# Finding the pressure that gives HfTiSi4 (F222) a chosen lattice parameter c

The aim is to find the pressure at which HfTiSi4 (F222) has a lattice parameter c of 8.672 Å, within 0.005 Å. The runs use PET-OMat-S in UPET 0.3.1. Runs can be made at 0, 2.5, 5 and 7.5 GPa only.

The search starts at 0 GPa. This gives 8.747 Å.

The last result was too high. In general, pressure usually shortens the lattice parameters. This led to 5 GPa as the next setting, with a result of 8.674 Å. This is close enough to the target. The search took two runs in all.